At which biaxial strain in the (110) plane does Li6MgF8 (Fm-3m) have a minimum direct gap of 8.230 eV, within 0.020 eV? We answer this question with PBEsol+D3 calculations in SIESTA. The calculations use crystal structures that we relax beforehand with PBEsol. Only the settings -2, -1, 0, +1 and +2 % are open to us for calculations.

The search starts at 0 %, where the result is 8.354 eV.

We are above the target but cannot yet tell which way to go, so we run at +2 % as well. This gives 8.091 eV.

A straight line through the last two runs reaches the target at about +0.9 %. The nearest available setting is +1 %, which gives 8.222 eV.

This lies within the tolerance of the target, so the search ends after three runs.